Search over shear strain between [001] and [110] for C (diamond). Target maximum zone-centre phonon frequency without LO shift: 1354.73 cm⁻¹ ± 2.00 cm⁻¹. Method r2SCAN, program unnamed. We can compute at 0, +1.12, +2.25 and +3.38 %, and at no setting in between.

The starting run, at 0 %, yields 1323.42 cm⁻¹.

Too low on the first run, which already used an extreme setting. The search can only continue on the opposite side. +2.25 % gives 1354.34 cm⁻¹.

That meets the target of 1354.73 cm⁻¹ within tolerance. Search closed after two runs.